## Band gap of crystals that contain antimony: selection of a candidate

This section searches 12 crystals that contain antimony for a band gap of 2.47 eV, with a tolerance of 0.06 eV. The band gap of each candidate is computed in turn with VASP 6.6.1 at the B3LYP level. All structures used here had previously been relaxed with PBEsol.

Known values of mean atomic mass for each candidate are given in the table.

| candidate | structure | mean atomic mass (u) |
|---|---|---|
| GaSb | wurtzite | 95.74 |
| NaLi2Sb | P6_3mc | 39.66 |
| Sc2Al2GaSb5 | Imm2 | 82.24 |
| Al4InSb5 | Cm | 83.15 |
| NaLi5Sb2 | P3m1 | 37.65 |
| Sc2FeSbO6 | Cm | 36.35 |
| Al3InSb4 | R3m | 85.35 |
| Ga2SbP | P-4m2 | 73.05 |
| AlSbAsP | Pmn2_1 | 63.66 |
| InSb | zinc blende | 118.29 |
| TiCoSb | half-Heusler | 76.19 |
| ScGaIn2Sb4 | P3m1 | 103.92 |

The choice was guided by earlier results for crystals that contain antimony, in which a higher mean atomic mass mostly comes with a smaller band gap.

Starting with GaSb, the calculated band gap is 1.09 eV.

Because the result is too low, NaLi2Sb is calculated next, as its mean atomic mass of 39.66 u is lower. It gives 2.07 eV.

Since the value is too low, the next candidate should have a lower mean atomic mass. Sc2FeSbO6 (36.35 u) is chosen and gives 2.48 eV.

This is the crystal being searched for, and the search ends after three runs.